We want a crystal with a mean nearest-neighbour distance of 2.63 Å, to within 0.04 Å, from a list of 15 crystals that contain tin. The calculations, with r2SCAN in VASP, go one candidate at a time. The mean atomic mass needs no new calculation, since it is known for every candidate. Here it is.

| candidate | structure | mean atomic mass (u) |
|---|---|---|
| CdCu2SnSe2S2 | Amm2 | 72.53 |
| CsSnIBr2 | Amm2 | 107.67 |
| Si3Sn3N8 | C2 | 39.46 |
| HfSi2SnO8 | Pm | 40.11 |
| AgAu2Sn | Heusler | 155.13 |
| Ge3SnS4 | Pmmm | 58.10 |
| PdSnTe2S2 | P2/m | 90.74 |
| MgSn2S3 | Immm | 59.65 |
| Si3Sn2C3 | Cm | 44.71 |
| Si3Sn2Pb3 | Cm | 117.91 |
| Zr3Ge4Sn2C | Imm2 | 81.36 |
| SiSn2Pb | P-4m2 | 118.18 |
| Ge4SnTe4Se | Cm | 99.86 |
| SnP3 | R-3m | 52.91 |
| TiSnO3 | Amm2 | 42.91 |

The choice of candidates is guided by what earlier results show for crystals that contain tin: a higher mean atomic mass usually comes with a larger mean nearest-neighbour distance.

1. Starting with TiSnO3, we find a mean nearest-neighbour distance of 1.92 Å.
2. Too low, so we move to a higher mean atomic mass. The choice is Ge4SnTe4Se, whose mean atomic mass is 99.86 u, and its result is 2.77 Å.
3. Joining the last two results with a straight line points to a mean atomic mass near 90.48 u. The closest remaining candidate is PdSnTe2S2, at 90.74 u, which yields 2.61 Å.

The value now falls within the accepted range around the target, so this is the crystal the search was after.